### Finding the strain along [0001] under uniaxial stress at which WC (WC type) has a given basal-plane Drude plasma energy

Find the strain along [0001] under uniaxial stress for which the basal-plane Drude plasma energy of WC (WC type) equals 3.509 eV, within 0.050 eV. The calculations use PBE and run in VASP 6.6.1. A calculation is possible at -2.4, -1.2, 0, +1.2 and +2.4 %, but at no other setting.

The first run is at 0 %. It gives 3.249 eV.

This is too low. One run does not show which way to go. So a second run is made at -2.4 %. It gives 3.728 eV.

Fit a straight line to the last two points. The target falls at about -1.3 %. So the next run is at -1.2 %. It gives 3.509 eV.

That is within the tolerance, and no further run is needed.

Here are the runs from this exercise, listed in the order they were made.

<table>
<tr><th>strain (%)</th><th>basal-plane Drude plasma energy (eV)</th></tr>
<tr><td>0</td><td>3.249</td></tr>
<tr><td>-2.4</td><td>3.728</td></tr>
<tr><td>-1.2</td><td>3.509</td></tr>
</table>